### Screening of crystals of three elements for a chosen value of the band gap

The aim is to find, among 11 crystals of three elements, one with a band gap of 0.939 eV to within 0.200 eV. I compute the band gap for one candidate at a time using PBEsol in CP2K. All structures were relaxed with LDA prior to the calculations reported here.

I use the known mean atomic mass of the candidates, given below, to guide the search.

| candidate | mean atomic mass (u) |
|---|---|
| Al3Sb2As (Imm2) | 67 |
| TaWMo (Fmm2) | 154 |
| Nb3Co7Mo3 (R3m) | 75 |
| Sr2CaF6 (P-3m1) | 37 |
| Co2PdSi6 (P-3m1) | 44 |
| NbAlO4 (P-4m2) | 31 |
| CrAuO2 (C2/m) | 70 |
| Ge5Te4S (Cm) | 91 |
| ScNbO4 (P-4m2) | 34 |
| Li8GeO6 (P6_3cm) | 15 |
| Ni2Cu3Au3 (P2/m) | 112 |

I guide the selection by a trend seen in earlier results for crystals of three elements: a higher mean atomic mass mostly comes with a smaller band gap.

I begin with Ge5Te4S and find a band gap of 0.343 eV. Too low. A crystal with a lower mean atomic mass comes next, namely Nb3Co7Mo3 at 75 u, which gives 0.000 eV. The result for Nb3Co7Mo3 moved away from the target, against the rule of thumb, so the mean atomic mass is not all that matters. Since the value is too low, the next candidate should have a lower mean atomic mass. I take Al3Sb2As (67 u), which yields 0.919 eV. I find the target of 0.939 eV met by Al3Sb2As, with 0.919 eV, after three runs.